This section determines, by rev-vdW-DF2 calculations in VASP 6.6.1, the biaxial strain in the (001) plane for which the volume per atom of CuSn3O4 (P4mm) is 16.667 Å³, within 0.010 Å³. Calculations can be carried out only at the following settings: -1, -0.5, 0, +0.5 and +1 %.

The initial run is made at 0 % and gives 16.746 Å³. At this stage the result was too high. It is known that stretching a crystal usually gives it more volume. Accordingly, the search moved to -0.5 %, where the calculated value was 16.674 Å³. The target of 16.667 Å³ is reached at -0.5 %, with a value of 16.674 Å³. This completes the search after two runs.